The biaxial strain in its plane at which GeS (single layer) reaches a set mean nearest-neighbour distance

The task is to find the biaxial strain in its plane at which the mean nearest-neighbour distance of GeS (single layer) reaches 2.4249 Å, within 0.0005 Å. Calculations with PBE in GPAW 26.7.0 answer this. Calculations are available only at -2, -1, 0, +1 and +2 %.

At 0 %, the first run gives 2.4229 Å. The result is too low. A single run cannot show the direction. The next run is at -1 %, and it gives 2.4251 Å. The target of 2.4249 Å is reached within the tolerance. The search ends after two runs.